Below, 12 crystals of space group P-4m2 are examined one at a time until one has a net spin moment per atom within 0.040 μB of 0.600 μB. Each net spin moment per atom is calculated with PBE in SIESTA. The structures used here are not relaxed with the same method. They were relaxed earlier with PBEsol.

The table below lists the density of states near the Fermi level of each candidate, taken from earlier calculations.

<table>
<tr><th>candidate</th><th>DOS within 0.2 eV of the Fermi level (states/eV per atom)</th></tr>
<tr><td>Mn3In2Ru3C2</td><td>0.7</td></tr>
<tr><td>Fe2Co3Ni3</td><td>0.7</td></tr>
<tr><td>Co4Ni3W</td><td>0.9</td></tr>
<tr><td>Fe2Ni3Pt3</td><td>0.8</td></tr>
<tr><td>Mn2Co3Ni3</td><td>1.3</td></tr>
<tr><td>Co3Ni3Ru2</td><td>1.5</td></tr>
<tr><td>Ca2MnFeSi2</td><td>0.6</td></tr>
<tr><td>Co3Ni3Cu2</td><td>1.3</td></tr>
<tr><td>Mn3In2Re3C2</td><td>0.7</td></tr>
<tr><td>Mn2CuAgSb2</td><td>0.5</td></tr>
<tr><td>RbVCuN2</td><td>0.3</td></tr>
<tr><td>RbCrCuN2</td><td>0.3</td></tr>
</table>

Among crystals of space group P-4m2, a higher density of states near the Fermi level has mostly gone with a larger net spin moment per atom in earlier results. We use this to pick the next candidate.

The search begins with RbCrCuN2, and the result is 0.395 μB. Since the value falls short of the target, Mn2CuAgSb2 was taken next because of its higher density of states near the Fermi level of 0.5 states/eV per atom. The result is 0.000 μB. This did not go as the rule of thumb suggested: Mn2CuAgSb2 is further from the target. The density of states near the Fermi level is only part of the picture, so we continue. Since the value falls short of the target, Co4Ni3W was taken next because of its higher density of states near the Fermi level of 0.9 states/eV per atom. The result is 0.692 μB. From a linear estimate based on the last two results, the target should lie at a density of states near the Fermi level of roughly 0.8 states/eV per atom. We take Fe2Ni3Pt3, whose density of states near the Fermi level of 0.8 states/eV per atom is nearest, and get 1.192 μB. With Fe2Ni3Pt3 the value moved the wrong way, despite its density of states near the Fermi level. Other factors matter too, and the search goes on. Since the result exceeds the target, the next choice is Ca2MnFeSi2, whose density of states near the Fermi level of 0.6 states/eV per atom is lower. It yields 0.540 μB. Too low. Moving to a higher density of states near the Fermi level, the search takes Mn3In2Ru3C2, at 0.7 states/eV per atom, which returns 0.621 μB. So this is the crystal that was looked for, and no further candidates need to be checked.